# Finding the strain along [0001] under uniaxial stress that gives Ta2NbCo8Mo (P3m1) a chosen transverse strain

The task is to find the strain along [0001] under uniaxial stress at which Ta2NbCo8Mo (P3m1) has a transverse strain of -0.43 %, give or take 0.05 %. We use PBE in VASP and try one setting after another. Only -1.6, -0.8, +0.8 and +1.6 % are available as settings for the runs, and any answer must be chosen from among them.

To get started, we calculate at -1.6 % and obtain 0.49 %. Because the current value is too high, we need to push it the other way. Here a basic physical fact helps: a crystal that is stretched in one direction usually shrinks across it. Following it, we choose +0.8 % and obtain -0.23 %. Using a straight line through the last two points, we estimate that the target lies at about +1.47 %. The run at +1.6 %, the nearest available setting, yields -0.45 %. This is close enough to -0.43 % to count as a match, so no further runs are needed. In total we made three runs.